## Tuning the Fermi velocity of Zr2CN (R-3m) by biaxial strain in the (0001) plane

This section locates, by r2SCAN calculations in VASP 6.6.1, the biaxial strain in the (0001) plane for which the Fermi velocity of Zr2CN (R-3m) equals 8.332 ×10⁵ m/s within 0.020 ×10⁵ m/s. Calculations are available only at 0, +1, +2 and +3 %.

A first run at 0 % returns 8.523 ×10⁵ m/s. The first run sat at the edge of the available settings and exceeded the target. The search therefore moved inward to +1 %, where the result was 8.449 ×10⁵ m/s. The linear estimate from the last two runs places the target near +2.6 %. We run at +3 %, the closest available setting, and obtain 8.165 ×10⁵ m/s. From the last two runs, a linear estimate puts the target at about +1.8 %. The closest available setting is +2 %, which gives 8.331 ×10⁵ m/s. This value falls within the tolerance, and no further runs are needed.